We calculate the effective hole mass of 12 crystals that contain aluminium one by one with PBEsol in FLEUR until one reaches 0.693 mₑ within 0.040 mₑ. A relaxation with r2SCAN provides the crystal structures used here.

For each candidate, the band gap is already known from earlier calculations:

```
candidate       structure  band gap (eV)
SrAlSnH              P3m1           0.58
LiZrAlPd            F-43m           0.84
Al2InAsP2            P3m1           1.28
ScAlO3               C2/c           4.00
BaZrAl2O6          P4/mmm           1.70
LiTiAlPd            F-43m           0.83
LiHfAlPd            F-43m           0.80
Al3GaSbAs3            R3m           0.53
LaScAl2O6          P4/mmm           1.99
ZrAlAu       half-Heusler           0.46
AlCuSeS              Pmm2           1.00
Al2Ga2SbAs3          Cmm2           0.38
```

The choice follows a trend from earlier results for crystals that contain aluminium: where the band gap is larger, the effective hole mass is mostly larger as well. We begin with SrAlSnH, which gives 0.199 mₑ. We continue with BaZrAl2O6, whose band gap is larger at 1.70 eV, because the last result is too low. This yields 1.890 mₑ. A straight line through the last two results crosses the target at a band gap near 0.91 eV. We therefore calculate LiZrAlPd, whose band gap of 0.84 eV is closest, and get 0.876 mₑ. A linear estimate from the last two results places the target near a band gap of 0.68 eV. The nearest remaining candidate is LiHfAlPd (0.80 eV), which yields 0.670 mₑ. The result matches the target within the tolerance, which identifies this crystal as the one sought.